The volume per atom of WC (WC type) depends on the biaxial strain in the (0001) plane. The aim is a value of 10.2 Å³, within 0.1 Å³. The runs use r2SCAN in VASP. Calculations are available only at -1.5, 0, +1.5 and +3 %.

The starting point is 0 %. There the value is 10.4 Å³. A result that is too high calls for a change of setting. The change is chosen because stretching a crystal usually gives it more volume. -1.5 % is taken next. It yields 10.1 Å³. The result matches the target of 10.2 Å³ within the tolerance. No further run is needed. By interpolation, the setting for exactly 10.2 Å³ is about -1.00 %.